Task: determine the pressure for which the volume per atom of GaIn2SeS3 (P3m1) equals 22.421 Å³ to within 0.100 Å³, using PBE+D3(BJ) calculations in VASP. Calculations can only be run at the following settings: 0, 1.5, 3, 4.5 and 6 GPa.

A first calculation at 0 GPa yields 24.651 Å³. At present the value is too high. It is known that pressure lowers the volume per atom, so the search moves to 3 GPa. This gives 23.038 Å³.

A linear estimate from the last two runs puts the target near 4.1 GPa. We take the closest setting, 4.5 GPa, and obtain 22.465 Å³. That is close enough to the target, so we stop here.